In this exercise we ask at which share of N replaced by O the maximum gap near the Fermi level of Si3N4 (P6_3/m) reaches 4.21 eV, within 0.03 eV. We answer the question with PBE calculations in Quantum ESPRESSO 7.5. All calculations start from structures that were relaxed with PBEsol in a previous step. You are limited to the settings 0, 3.12, 6.25 and 12.5 %, and no runs can be made at values in between.

Our first run is at 12.5 %, and it comes out at 3.82 eV. Run one took an extreme setting and fell short. Settings on one side are all that is left. Trying 6.25 % gives 4.03 eV. The linear estimate based on the last two runs is about 0.9 %. Since 0 % is the nearest setting we have, we run there and find 4.34 eV. A linear estimate from the last two runs puts the target at roughly 2.6 %. The nearest setting available is 3.12 %, which gives 4.23 eV. This meets the target of 4.21 eV within the tolerance, and the search is complete.